To find which of 13 crystals of four elements reaches a volume per atom of 14.33 Å³ (within 0.20 Å³), I ran rigid-ion Morse in LAMMPS 22 Jul 2025 on one candidate after another.

For each candidate I already had the mean atomic mass, shown in this table.

```
candidate	mean atomic mass (u)
TiGe4SnO12 (C2)	36
SiGeSn2O8 (I-4)	39
Ba3ZrSn2O9 (P-3m1)	59
Zr2SiGeO8 (P3)	34
MgZnSi2O6 (C2/c)	24
MgZr2ZnO6 (Cm)	37
CaZrAl2O6 (P4/mmm)	28
Li2CoGeO4 (P2/m)	26
Si6GeSnO16 (Immm)	26
Sr2TiGeO6 (Fm-3m)	39
SiGeSn2O8 (Immm)	39
Mg3ZnSi2O8 (R-3m)	23
Sr3Ti2SnO9 (P-3m1)	41
```

Earlier results for crystals of four elements suggest that the volume per atom is mostly larger when the mean atomic mass is higher. That guided my choice.

1. The first candidate is SiGeSn2O8 (I-4), and its volume per atom comes out as 10.49 Å³.
2. To bring the value up, Sr3Ti2SnO9 is chosen for its higher mean atomic mass (41 u). Result: 12.51 Å³.
3. The value is too low, so Ba3ZrSn2O9 is tried next for its higher mean atomic mass of 59 u. It gives 14.28 Å³.

This crystal is the one I was searching for.